# A survey of crystals that contain nitrogen for a chosen density of states near the Fermi level

We search among 11 crystals that contain nitrogen for one whose density of states near the Fermi level equals 0.88 states/eV per atom to within 0.02 states/eV per atom. Each candidate is calculated in turn, using RPBE in GPAW. Earlier calculations give the volume per atom of each candidate, and these values are listed in the table below.

| candidate | structure | volume per atom (Å³) |
|---|---|---|
| TiN | rock salt | 9.8 |
| ZrN | NiAs type | 12.2 |
| HfN | rock salt | 12.0 |
| AlGa2Sb2N | I-4m2 | 23.5 |
| ZrHfN2 | P4/mmm | 12.1 |
| HfCrN2 | P4/mmm | 11.0 |
| HfRuN2 | P4/mmm | 11.2 |
| NbN | rock salt | 10.9 |
| VN | rock salt | 9.0 |
| ZrN | rock salt | 12.2 |
| HfTiN2 | P4/mmm | 11.0 |

In earlier results for crystals that contain nitrogen, a larger volume per atom has mostly been accompanied by a lower density of states near the Fermi level. We use this trend to decide which of the candidates to examine. We start with HfN, for which the calculation gives 0.32 states/eV per atom. The result falls short of the target. We therefore choose TiN, with its smaller volume per atom of 9.8 Å³, and the calculation gives 0.44 states/eV per atom. Because the last value is too low, the next candidate should have a smaller volume per atom. VN, at 9.0 Å³, is chosen and yields 0.88 states/eV per atom. With that, the search is over, since this crystal matches the target within the tolerance after three runs.